To determine which of 8 crystals of three elements has a minimum direct gap of 6.764 eV (tolerance 0.200 eV), successive mBJ calculations were performed in VASP 6.6.1, one candidate at a time. Prior to these calculations, all structures were relaxed with PBE.

The mean atomic mass of every candidate is known in advance and is given in the following table.

| candidate | structure | mean atomic mass (u) |
|---|---|---|
| Zr3Ge3N8 | R-3m | 43.1 |
| CsAlH4 | I-4m2 | 27.3 |
| Hf3Ge3N8 | Imm2 | 61.8 |
| Zr3Sn3N8 | R-3m | 53.0 |
| Y3AlO6 | R3 | 39.0 |
| Zn3HgS4 | P3m1 | 65.6 |
| HfSnO4 | P2/c | 60.2 |
| CdZnS2 | R3m | 60.5 |

In previous work on crystals of three elements, crystals with a higher mean atomic mass were found for the most part to have a smaller minimum direct gap. This observation informed the order in which candidates were examined.

The search started with Zn3HgS4, yielding 1.991 eV.

To raise the value, a candidate with a lower mean atomic mass was selected. CsAlH4, with 27.3 u, gave 6.712 eV.

As the value lies within the tolerance, this is the crystal sought, found after two runs.